The question here is what biaxial strain in the (100) plane brings the maximum zone-centre phonon frequency without LO shift of MgWS4 (P2/c) to 455.7 cm⁻¹, to within 0.4 cm⁻¹. Calculations with PBEsol in the unnamed code answer it. For this check, the available settings are -4.5, -3, -1.5 and 0 %, so the answer has to come from one of those.

Starting point 0 %, result 447.5 cm⁻¹. First run: an extreme setting, and the value is too low. There is nothing further out in that direction, so the search moves the other way. -3 % gives 453.8 cm⁻¹. Drawing a straight line through the last two results puts the target near -3.9 %. I ran the nearest setting, -4.5 %, and got 455.5 cm⁻¹. That is within the tolerance, so the search stops here.

A summary of each run follows, listed in the order it was done.

```
strain (%)	max. phonon at Γ, no LO shift (cm⁻¹)
0	447.5
-3	453.8
-4.5	455.5
```